## Finding the isotropic strain at which SrTiO3 (cubic perovskite) reaches a target energy above the undeformed crystal

Using the unnamed code with LDA, we search for the isotropic strain that gives SrTiO3 (cubic perovskite) an energy above the undeformed crystal of 40 meV/atom, accepting any result within 3 meV/atom of this value. Within the present set of calculations, the setting can take only the values -3, -2.4, -1.8, -1.2 and -0.6 %, and values in between are not accessible.

A first calculation at -1.2 % gives a value of 10 meV/atom.

As the current result is too low and the energy rises as the crystal is deformed further, the search continues on the side this indicates, with -2.4 %. That run gives 41 meV/atom.

The result therefore agrees with the target of 40 meV/atom within the tolerance, and no further runs are needed.